Using UPET 0.3.1 and PET-OMat-S, we sought the pressure at which the volume per atom of CoNi6Pd (R-3m) comes to 10.963 Å³, with a tolerance of 0.050 Å³. Runs are available only at 0, 5, 10 and 20 GPa.

Starting at 0 GPa, we obtain 11.506 Å³. So far the result is too high, and pressure lowers the volume per atom. The search therefore moves to 5 GPa, with 11.224 Å³. A linear estimate from the last two runs puts the target at about 9.6 GPa, so we run the closest setting, 10 GPa, and get 10.977 Å³. That matches 10.963 Å³ within tolerance, so the search stops here, after three runs.